The question is this. At which shear strain between [1-100] and [11-20] does the mean nearest-neighbour distance of SiC (wurtzite) reach 1.884 Å, within 0.001 Å? We answer it with calculations using Tersoff in LAMMPS. The available settings are limited to 0, +1.5, +3 and +4.5 %. Other settings cannot be computed.

We start at 0 %. The result is 1.888 Å. The first setting tried was the outermost one available. The value it produced was too high. Only one direction is left open. The next run uses +3 % and returns 1.880 Å. The last two runs define a straight line. It meets the target at about +1.5 %, so we take the nearest setting, +1.5 %. The result is 1.884 Å. We are now within the tolerance, and the search is complete.